The question in this part is which of 9 crystals of space group P3m1 that contain nitrogen has a formation energy of −0.5717 eV/atom, within 0.0400 eV/atom, where the formation energy is calculated for one candidate at a time with PET-MAD-S 1.6+D3(BJ) in UPET.

From earlier calculations, the volume per atom is available for every candidate, as shown in the following table.

| candidate | volume per atom (Å³) |
|---|---|
| Al2InP2N | 18.4 |
| MgGeN2 | 11.8 |
| In2PN | 20.0 |
| YScAlN3 | 11.2 |
| AlGa7N8 | 11.1 |
| GaAl3N4 | 10.6 |
| YAlInN3 | 11.6 |
| ScAl2Ga3N6 | 11.4 |
| GaInN2 | 13.3 |

The choice of candidates was guided by earlier results for crystals of space group P3m1 that contain nitrogen, which show that those with a larger volume per atom mostly have a higher formation energy as well. The first calculation was done for YScAlN3, and the result is −1.8197 eV/atom. The value is below the target, so the search moves to a candidate with a larger volume per atom. This is Al2InP2N, whose volume per atom is 18.4 Å³, and it gives −0.3898 eV/atom. The result is too high, which points to a smaller volume per atom. The next candidate is therefore GaInN2, with a volume per atom of 13.3 Å³, and it gives −0.3650 eV/atom. The value for GaInN2 moved away from the target instead of toward it, so the volume per atom is not the whole story, and further candidates were tried. Because the last result is too high, MgGeN2 was taken next, as its volume per atom of 11.8 Å³ is smaller, and the calculation gives −0.5983 eV/atom. Since this result lies within the tolerance, this crystal is the one being looked for, and the search was complete after four runs.